Search among crystals of two elements for a wanted effective electron mass

Question: which of 11 crystals of two elements has an effective electron mass of 0.16 mₑ, within 0.03 mₑ? The effective electron mass is calculated for one candidate at a time with r2SCAN in the unnamed code.

Minimum direct gap of each candidate, from earlier calculations:

```
candidate  structure  minimum direct gap (eV)
Na3P       ReO3 type                      0.8
ZrO2        P4_2/nmc                      4.7
Cu3P       ReO3 type                      0.6
HfO2        P4_2/nmc                      5.3
La2O3           Ia-3                      4.0
Au3N       ReO3 type                      1.4
TiO2        P4_2/nmc                      3.0
PbSe       rock salt                      0.7
TlCl       rock salt                      2.7
SnO2        P4_2/nmc                      1.8
FeAs2           Pnnm                      0.7
```

Among crystals of two elements, those with a larger minimum direct gap have mostly had a larger effective electron mass in earlier results. The choice follows this trend.

Starting with Au3N, the effective electron mass comes out as 0.33 mₑ. The result is too high. The next candidate is PbSe, with a smaller minimum direct gap of 0.7 eV. It gives 0.15 mₑ. That matches the target within tolerance. The search ends with this crystal.